Target: a density of 2.1 g/cm³, within 0.3 g/cm³. Candidates: 11 crystals of space group I4/mmm. Method: LDA in the unnamed code, one crystal per run. The table below gives the known mean atomic mass of each candidate.

```
candidate  mean atomic mass (u)
ScAl3                      31.5
Cd3Pd                     110.9
Mg3Te                      50.1
HfH2                       60.2
BaAg2As2                  100.6
LaNi2Ge2                   80.3
MoSi2                      50.7
Cu                         63.5
Si                         28.1
SnBi3                     186.4
BaRh2As2                   98.6
```

Earlier results for crystals of space group I4/mmm show that those with a higher mean atomic mass mostly have a higher density. We use this to guide the choice of the next candidate. The calculation for HfH2, our first candidate, returns 12.0 g/cm³. Too high. We move to a crystal with a lower mean atomic mass, namely Si (28.1 u), which gives 2.2 g/cm³. This crystal meets the target of 2.1 g/cm³ within the tolerance, so it is the one we were looking for, found after two runs.